# Locating a target electron affinity within films with (11-20) faces

Among 11 films with (11-20) faces, one with an electron affinity of 1.911 eV, within 0.100 eV, is sought. The electron affinity is calculated for one candidate at a time at the PBE0@PBE level with GPAW. Prior to these calculations, all structures were relaxed with PBEsol.

Below, the candidates are given with the band gap known from earlier calculations.

| candidate | crystal structure | film | band gap (eV) |
|---|---|---|---|
| Mg3P2(11-20) | P-3m1 | 6.2 Å | 1.988 |
| CdSnO3(11-20) | R-3 | 8.2 Å | 3.296 |
| MgZnTe2(11-20) | R3m | 4.4 Å | 4.126 |
| CaPbTe2(11-20) | R-3m | 6.8 Å | 1.607 |
| Al2AsP(11-20) | R3m | 3.9 Å | 3.506 |
| Zn2TeS(11-20) | R3m | 8.1 Å | 3.520 |
| TaAgO3(11-20) | R-3c | 5.5 Å | 4.534 |
| CdZnS2(11-20) | P3m1 | 5.9 Å | 4.077 |
| Si(11-20) | P6_3/mmc | 3.8 Å, H-capped | 4.538 |
| MgGeSe3(11-20) | R3c | 13.2 Å | 1.908 |
| BeO(11-20) | wurtzite | 8.1 Å | 8.329 |

Earlier results for films with (11-20) faces show that a larger band gap mostly goes with a smaller electron affinity, and this trend is used to guide the choice of candidates. Calculation of the first candidate, MgGeSe3(11-20), gives 4.948 eV. As the result is too high, TaAgO3(11-20) is calculated next, its band gap of 4.534 eV being larger. It yields 2.599 eV. Linear estimation based on the last two results indicates a band gap of roughly 5.303 eV. The candidate nearest to this, Si(11-20) at 4.538 eV, results in 1.898 eV. The target of 1.911 eV is thus met by this crystal, and no further candidates were examined.